Lattice parameter b of Zn3Be2O5 (Imm2) as a function of share of Zn replaced by Mg

At which share of Zn replaced by Mg does the lattice parameter b of Zn3Be2O5 (Imm2) equal 15.76 Å, within 0.01 Å? MACE-MPA-0+D3(BJ) calculations in MACE 0.3.16 are used to answer this. Runs are available at 0, 33.3, 66.7 and 100 % and at no intermediate or further settings.

The first calculation is done at 33.3 % and gives 15.70 Å. Too low a value was obtained. With only one run the direction is unknown, so a second one is done at 66.7 %. It gives 15.76 Å. This meets the target within the tolerance. The search stops here, with two runs made in total.